Mean nearest-neighbour distance across crystals that contain oxygen

The question is which of 14 crystals that contain oxygen has a mean nearest-neighbour distance of 2.062 Å, within 0.020 Å. I calculated the mean nearest-neighbour distance for one candidate at a time, with PET-OMat-S in UPET. Below is the mean atomic mass of each candidate, known before the search.

```
candidate           mean atomic mass (u)
TaNb3N4O4 (P1)                        48
Sr3VMnO8 (R3m)                        38
Ba2NbAlO6 (Pmm2)                      49
PbBiClO2 (Cmcm)                       97
NaLiTa3MnO8 (R3m)                     54
SrLaTlWO6 (F-43m)                     71
Mg6CdFeO8 (P4/mmm)                    28
RuWMoO9 (P4mm)                        44
Al2O3 (Pna2_1)                        20
LuPO4 (P6_222)                        45
ZrTa2SiO8 (P-4m2)                     51
AlCo4SiO8 (F-43m)                     30
CuBiSeO (P4/nmm)                      92
KNbO3 (R3m)                           36
```

Earlier results for crystals that contain oxygen show that those with a higher mean atomic mass mostly have a larger mean nearest-neighbour distance. I used that to choose among the candidates.

The first candidate is CuBiSeO. Its mean nearest-neighbour distance comes out as 2.434 Å. The value is too high. Next came NaLiTa3MnO8, with a lower mean atomic mass of 54 u. That gives 2.065 Å. That matches the target of 2.062 Å. The search ends with this crystal, after two runs.